## Setting the share of Se replaced by S to match a wanted density for MgZn2CdSe4 (Cm)

We want to find the share of Se replaced by S at which MgZn2CdSe4 (Cm) has a density of 4.71 g/cm³, give or take 0.05 g/cm³. The runs use PBEsol in GPAW 26.7.0. Only the following settings are available for runs: 0, 25, 50, 75 and 100 %.

At 0 %, the first calculation comes out at 4.91 g/cm³. With the first run at the end of the range already too high, every remaining candidate lies on one side. The workflow picks 25 % and obtains 4.68 g/cm³.

The result falls within the tolerance, which completes the search. For exactly 4.71 g/cm³, interpolation between the runs gives a setting of roughly 21.7 %.